We look for a minimum direct gap of 0.77 eV, to within 0.10 eV, among 9 crystals of four elements, calculating the candidates one by one with PBEsol in GPAW 26.7.0. The following table summarises what earlier calculations tell us about the volume per atom of each candidate.

| candidate | volume per atom (Å³) |
|---|---|
| Mg2SiGeN4 (Pc) | 11.28 |
| InTlB2O6 (R-3) | 10.95 |
| Cs2LiGaCl6 (P4/mmm) | 25.94 |
| GaInHgSe4 (Aem2) | 26.54 |
| K2BiSbF12 (Cmmm) | 17.34 |
| Rb4TiPtH12 (P-3m1) | 15.44 |
| CaHfMoO6 (F-43m) | 13.65 |
| Rb2InAgCl6 (Fm-3m) | 27.30 |
| TaPb2AsO6 (Amm2) | 14.58 |

Previous results for crystals of four elements point to a simple trend, in which those with a larger volume per atom mostly have a smaller minimum direct gap. The choice of candidates follows this trend.

The first candidate is Mg2SiGeN4, and its minimum direct gap comes out as 3.61 eV. Too high, so we move to a larger volume per atom and try Rb2InAgCl6 (27.30 Å³). Its result is 0.76 eV. This is the crystal we were looking for, and the search ends here.